At which pressure does the change in volume per atom of NaCoO2 (R-3m) reach -3.3 %, within 0.2 %? This is determined by calculations with PET-OMAD-S in UPET 0.3.1. Only the settings 2.5, 5, 7.5 and 10 GPa are available for calculation.

The first run is made at 10 GPa. Result: -6.2 %. 7.5 GPa was chosen next, because the first run, made at one end of the range, had given a value that was too low and left settings on only one side. It gave -4.8 %. By a straight line through the two latest results, the target lies at about 4.8 GPa. The run at 5 GPa, nearest to it, gives -3.3 %. This falls within the tolerance, so no further settings were tried.